Among 13 crystals of four elements, we search for one with a band gap of 3.4 eV within 0.2 eV, calculating each candidate separately with HSE06 in the unnamed plane-wave code.

For each candidate, the formation energy from earlier calculations is listed here.

```
candidate   structure  formation energy (eV/atom)
La2ScAlO6        C2/m                     −3.5457
Pb6Te3SeS2       Pmmm                     −0.4537
Ba2LaRuO6         R-3                     −2.4648
LiLuRhSb        F-43m                     −1.0192
TiNbAl12W2       Pmmm                     −0.3295
ZrAl2PbO6         R32                     −2.6048
Lu2ScAlO6        C2/m                     −3.4813
In6SbAsP4        C222                     −0.2954
Ca2Ti2SO5        Fmm2                     −3.0035
Li2TaNbO6          R3                     −2.7295
NaLi3C2O6       P-3m1                     −1.7692
Si3GeSn2N8         Cc                     −0.4612
Mg2ZnCdO4        P3m1                     −1.9630
```

To guide the choice, we use a trend from earlier results for crystals of four elements: those with a higher formation energy mostly have a smaller band gap.

1. To start, we take Pb6Te3SeS2, which gives 0.4 eV.
2. To bring the value up, the next candidate has a lower formation energy: Ba2LaRuO6 (−2.4648 eV/atom). It returns 2.2 eV.
3. Too low, then. Next is Ca2Ti2SO5, whose formation energy of −3.0035 eV/atom is lower, and it yields 3.7 eV.
4. By a straight line through the two latest results, the target lies near a formation energy of −2.8958 eV/atom. Trying Li2TaNbO6 (−2.7295 eV/atom) gives 5.2 eV.
5. Against the rule of thumb, the result for Li2TaNbO6 moved away from the target, so formation energy is not all that counts. The search continues. To bring the result down, the search picks a crystal with a higher formation energy: ZrAl2PbO6 (−2.6048 eV/atom). It gives 3.3 eV.

Since this crystal meets the target, the search is complete after five runs.